The task is to find the pressure giving CaMn2Sb2 (P-3m1) a mean nearest-neighbour distance of 2.7321 Å, to within 0.0040 Å. Runs are done with PBE in VASP 6.6.1. The available settings are limited to 0, 2, 4 and 6 GPa.

The first run, at 0 GPa, gives 2.7622 Å. The value so far is too high. Since pressure usually brings the atoms closer together, the next run used 4 GPa, which gave 2.7035 Å. The last two runs, joined by a straight line, point to about 2.1 GPa. The nearest setting available is 2 GPa, which gives 2.7309 Å. The target, 2.7321 Å, is met within tolerance. Search complete.